We seek the biaxial strain in the (001) plane at which Sr2NbRuO6 (I4/m) has a volume per atom of 12.29 Å³. A deviation of 0.02 Å³ is accepted. The volume per atom is calculated with PBEsol+D3(BJ)-ATM, using the unnamed plane-wave code. Only the settings -1.5, -0.75, 0, +0.75 and +1.5 % can be computed. Values between them are not available.

A first calculation at 0 % yields 12.15 Å³. So far the result is too low. It is known that stretching a crystal usually gives it more volume. The search therefore moves to +1.5 %. The value there is 12.41 Å³. Drawing a straight line through the last two points, we expect the target near +0.81 %. The run at +0.75 %, the nearest setting, gives 12.28 Å³. This is within the tolerance. No further run is needed.